There are 11 crystals of space group I-4m2 that contain selenium to choose from. The target is a maximum zone-centre phonon frequency without LO shift of 248.56 cm⁻¹, with a tolerance of 20.00 cm⁻¹. The candidates are calculated one after another with PET-MAD-S 1.6 in UPET. For each candidate, the mean nearest-neighbour distance is already known from earlier work. The table shows these values.

| candidate | mean nearest-neighbour distance (Å) |
|---|---|
| Zn3Be2Se4S | 2.3221 |
| Zn3Te2Se | 2.5639 |
| In2AuBiSe2 | 2.6768 |
| Sc2SnSe4 | 2.6784 |
| MgScSe2I | 2.6714 |
| GeBiSbSe4 | 2.8226 |
| LiIn2BiSe2 | 2.6492 |
| Zn3Be2SeS4 | 2.2467 |
| MgCu2SeS2 | 2.2999 |
| Cd3Te2Se | 2.7595 |
| MgHg4Se5 | 2.6511 |

Earlier results for crystals of space group I-4m2 that contain selenium show a trend. Those with a larger mean nearest-neighbour distance mostly have a lower maximum zone-centre phonon frequency without LO shift. We use this to guide the choice.

The first crystal to be calculated is Cd3Te2Se. It gives 164.34 cm⁻¹. Since the value is too low, the search moves to a smaller mean nearest-neighbour distance. The next candidate is LiIn2BiSe2, with 2.6492 Å. It gives 328.84 cm⁻¹. A linear estimate from the last two results gives a mean nearest-neighbour distance of about 2.7030 Å. The closest remaining candidate is Sc2SnSe4, at 2.6784 Å. Its result is 257.89 cm⁻¹. The target of 248.56 cm⁻¹ is met within the tolerance. The search over crystals took three runs.